Using SevenNet-0 in SevenNet, we search 12 crystals that contain zirconium for one with a mean nearest-neighbour distance of 2.357 Å, allowing a deviation of 0.030 Å. Candidates are calculated one at a time.

We already have the mean atomic mass for all candidates, as listed below.

```
candidate   structure  mean atomic mass (u)
ZrAl2O5          Cmcm                    28
ZrAs              R3m                    83
ZrCo2Si6       I4/mmm                    42
ZrRuPb2O6        I4/m                    70
ZrHfS4           Cmmm                    66
Zr2TiMoSi8         P2                    46
ZrV2N3         I4/mmm                    39
Zr3Cu4Si2       P-62m                    65
Zr2SiGe        Pmn2_1                    71
Zr3Mo2           R-3m                    93
ZrHfTi2O8        C2/m                    41
Zr3HfS8         P-42m                    59
```

We can narrow the search with a trend seen in earlier results for crystals that contain zirconium: those with a higher mean atomic mass mostly also have a larger mean nearest-neighbour distance.

The search starts with Zr2SiGe, which gives 2.650 Å. That is too high. Moving to a lower mean atomic mass, we take Zr2TiMoSi8, whose mean atomic mass is 46 u. Its result is 2.573 Å. Too high. The next choice is ZrAl2O5, with a lower mean atomic mass of 28 u, and it yields 1.904 Å. The value falls short of the target, so we go to a higher mean atomic mass. For ZrCo2Si6 (mean atomic mass 42 u), the result is 2.370 Å. With a result this close to 2.357 Å, this crystal is the answer, found after four runs.